The aim is to find the biaxial strain in the (001) plane that brings the maximum zone-centre phonon frequency without LO shift of CaMgZn4As4 (P2/m) to 232.20 cm⁻¹, to within 0.80 cm⁻¹. Calculations use PBEsol in the unnamed plane-wave code. Runs can only be done at -3.6, -2.4, -1.2 and 0 %.

A first run at -3.6 % returns 247.84 cm⁻¹. Starting from an extreme setting left just one direction open once the first value proved too high. Next in line is -1.2 %, which yields 236.94 cm⁻¹.

Linearly, the last two runs point to about -0.2 %. Running at 0 %, the nearest available, yields 231.93 cm⁻¹. Since this falls within the tolerance, no further run is needed.